Matching a wanted density of states near the Fermi level among crystals that contain lanthanum

This search runs through 10 crystals that contain lanthanum, one r2SCAN calculation in VASP at a time, until a density of states near the Fermi level of 0.9 states/eV per atom, within 0.1 states/eV per atom, turns up. A prior relaxation with PBEsol fixes the crystal structures used here.

The search can draw on the mean atomic mass, known for all candidates and listed below.

| candidate | structure | mean atomic mass (u) |
|---|---|---|
| LaYTi2S6 | Fm-3m | 51.6 |
| LiLaZn4Ge4 | P4mm | 69.8 |
| LaRu3Pb2 | P6/mmm | 142.8 |
| LaO | rock salt | 77.5 |
| LaCrAsO | P4/nmm | 70.5 |
| LaCoPtSi2 | I-4m2 | 89.8 |
| CsLaTi2Te6 | P-6m2 | 113.3 |
| LaPd | Cmcm | 122.7 |
| LaVO3 | cubic perovskite | 47.6 |
| La6ZnInC2 | P4/mmm | 103.8 |

In earlier results for crystals that contain lanthanum, candidates whose mean atomic mass is higher mostly have a density of states near the Fermi level that is higher. This guides which one the search tries.

The first candidate is LaVO3, and its density of states near the Fermi level comes out at 0.6 states/eV per atom. That is too low, so we pick a crystal with a higher mean atomic mass: LaCoPtSi2, with 89.8 u. It gives 0.5 states/eV per atom. LaCoPtSi2 goes the wrong way, which shows that the mean atomic mass alone does not decide the outcome. We carry on. To raise the value, we try LaPd, with a mean atomic mass of 122.7 u, which is higher. It returns 0.7 states/eV per atom. To raise the value, we try LaRu3Pb2, with a mean atomic mass of 142.8 u, which is higher. It returns 0.8 states/eV per atom. The result meets the target of 0.9 states/eV per atom, so this crystal is the answer.